Among 15 crystals of space group P-4, the aim is to find one with a density of 2.73 g/cm³, within 0.20 g/cm³, calculating one candidate at a time with PBE in VASP.

The following table gives the known mean atomic mass of every candidate.

| candidate | mean atomic mass (u) |
|---|---|
| AlGa3In4N8 | 50.47 |
| Al3Ga3In2N8 | 39.49 |
| In2CuAgSe2S2 | 77.89 |
| AlGa3As4N8 | 40.49 |
| Si3SnO8 | 27.58 |
| Na6AsPSe8 | 54.73 |
| Pt8PI | 171.85 |
| Na6SbPS8 | 34.20 |
| TiSi3O8 | 21.68 |
| HfSi3O8 | 32.56 |
| Si3GeO8 | 23.74 |
| TiGeSn2Se8 | 82.47 |
| Sc4AlGa3N8 | 33.00 |
| Ga3In5N8 | 55.96 |
| Al4Ga3InN8 | 34.00 |

As earlier results for crystals of space group P-4 show, those with a higher mean atomic mass tend to have a higher density, which serves as a guide in choosing candidates.

A first calculation for TiSi3O8 yields 2.03 g/cm³. The result is too low, so the next candidate should have a higher mean atomic mass: Si3SnO8, at 27.58 u, which gives 2.72 g/cm³. Here the tolerance is met, and this crystal is the one that was looked for.